### Change in volume per atom among point defects in crystals that contain gallium

For 14 point defects in crystals that contain gallium, the change in volume per atom is not yet known. The crystal that reaches -1.94 %, within 0.10 %, is located by calculating the candidates successively with PBE+D3(BJ) in VASP.

Listed below is the distance to the site's neighbours of each candidate, as found in earlier calculations.

| candidate | crystal structure | defect | mean distance to neighbours (Å) |
|---|---|---|---|
| GaIn3Se3S | P3m1 | 16.7% Sn, −2% biaxial strain in the (0001) plane | 2.81 |
| GaSe | P6_3/mmc | In-doped, cell of 32 atoms | 2.61 |
| Ga3InTe4 | P3m1 | 6.25% As | 2.48 |
| GaTe | P6_3/mmc | Zn-doped, cell of 32 atoms | 2.58 |
| Ga4Te3Se | P3m1 | Br-doped, cell of 32 atoms | 2.70 |
| Ga3InSeS3 | P3m1 | As-doped, cell of 32 atoms | 2.40 |
| GaCuI4 | C2/m | 16.7% Si | 2.87 |
| Ga3InSe4 | P3m1 | 25% Sb, −1% biaxial strain in the (0001) plane | 2.90 |
| Ga2TeS | P-6m2 | 25% Zn, +1.5% biaxial strain in the (0001) plane | 2.55 |
| Ga8Se5S3 | P3m1 | 12.5% Si | 2.40 |
| Ga4Te2SeS | P3m1 | Ge-doped, cell of 32 atoms | 2.62 |
| Ga3InTeSe3 | P3m1 | P-doped, −0.75% biaxial strain in the (0001) plane, cell of 32 atoms | 2.32 |
| AlGa4In3Se8 | P3m1 | 25% Hg | 2.68 |
| Ga2SeS | P6_3mc | P-doped, −1.5% biaxial strain in the (0001) plane, cell of 32 atoms | 2.31 |

The choice follows a trend seen in earlier results for point defects in crystals that contain gallium, in which a larger distance to the site's neighbours mostly goes with a larger change in volume per atom.

For In-doped GaSe, the first candidate, the calculation yields 1.21 %. As the result exceeds the target, the next candidate should have a smaller distance to the site's neighbours. P-doped Ga2SeS, with 2.31 Å, gives -1.94 %. This crystal therefore meets the requirement, and the search ends.